At which share of O replaced by S does the density of HfSnO4 (P-42_1m) come to 5.45 g/cm³, within 0.10 g/cm³? This is determined here with r2SCAN calculations carried out in VASP 6.6.1. Only the settings 0, 25, 62.5, 75 and 100 % are available for the runs.

The first calculation, at 0 %, gives 8.13 g/cm³. The search began at one of the two extreme settings, and the value obtained there was too high. This leaves only the settings on a single side as options, and 62.5 % was run next. It gave 5.85 g/cm³. The last two runs define a straight line that crosses the target at about 73 %. Of the available settings, 75 % is closest, and it yields 5.43 g/cm³. This is close enough to the target to end the search, which took three runs in total.